We search 13 crystals that contain phosphorus for a band gap of 3.78 eV. The tolerance is 0.10 eV. Candidates are calculated one at a time with PBEsol in CP2K. Before these calculations, all structures had been relaxed with PBE.

The table gives the known mean atomic mass of each candidate:

```
candidate     structure  mean atomic mass (u)
K4Na2Al2As3P         Cm                  42.7
KSn4P3O12           R3c                  39.9
Na3PSe4         P-42_1c                  52.0
CoNi2Cu3P3         Amm2                  51.1
In6SbAsP4            C2                  84.1
Ga3In3As2P4          Cm                  68.9
In2SbP               Cm                  95.6
GaIn2BP4             Pm                  54.3
MgCo6P4           P-6m2                  45.6
Ga3SbAsP             Cm                  72.8
Co2ReWP2         Pmn2_1                  91.6
K2NaAlAsP          Ima2                  39.0
AlPO4            P3_121                  20.3
```

The trend holds within crystals that contain phosphorus. Earlier results link a higher mean atomic mass to a smaller band gap in most cases. So the mean atomic mass guides the choice.

We calculate In6SbAsP4 first. Its band gap is 0.00 eV. Below the target, so we move to a lower mean atomic mass. KSn4P3O12 (39.9 u) yields 3.71 eV. The target was 3.78 eV. This crystal meets it, so the search stops here.